Target: an electronic permittivity of 2.4, within 0.3, among 10 crystals of three elements. Each candidate is calculated in turn with LDA in VASP 6.6.1.

For each candidate, the band gap is already known from earlier calculations:

\begin{tabular}{lr}
\hline
candidate & band gap (eV) \\
\hline
Na3PS4 (P-42\_1c) & 2.0 \\
AlBN2 (P-4m2) & 3.0 \\
CaClF (half-Heusler) & 6.0 \\
Zr2SN2 (P6\_3/mmc) & 0.5 \\
AlPO4 (P3\_121) & 5.7 \\
HfPtSi (half-Heusler) & 1.4 \\
Sc2Ti2O7 (C2/m) & 3.6 \\
Hf5SiN8 (I-4) & 1.7 \\
CsCaH3 (cubic perovskite) & 2.6 \\
LiBiF4 (R-3m) & 4.2 \\
\hline
\end{tabular}

Guided by earlier results for crystals of three elements, where a larger band gap mostly came with a lower electronic permittivity, the search picks candidates accordingly. The first candidate is AlBN2, and its electronic permittivity comes out as 4.8. That is too high, so a crystal with a larger band gap is next: Sc2Ti2O7, with a band gap of 3.6 eV. It gives 4.7. The value is above target. A larger band gap should help, so LiBiF4 (band gap 4.2 eV) was run next and gives 3.0. Too high. Moving to a larger band gap, the next candidate is AlPO4 (5.7 eV), which gives 2.5. Target of 2.4 met. This crystal is the one the search was after.